**Determination of the strain along [001] under uniaxial stress at which PtIrWMo (Pmm2) attains a specified volume per atom**

For PtIrWMo (Pmm2), the strain along [001] under uniaxial stress is to be found at which the volume per atom equals 15.23 Å³ within 0.02 Å³. Runs are made with PBE in CP2K. Only the settings -2, -1, 0, +1 and +2 % can be used for runs.

The initial run is carried out at +2 % and gives 15.39 Å³.
The current value being too high, the next setting is taken on the side indicated by the fact that stretching a crystal usually gives it more volume. At +1 %, 15.30 Å³ is found.
The last two runs, joined by a straight line, put the target at roughly +0.2 %. The run is made at 0 %, the nearest available setting, and gives 15.22 Å³.
The result agrees with the target, 15.23 Å³, to within the tolerance. The search is therefore stopped.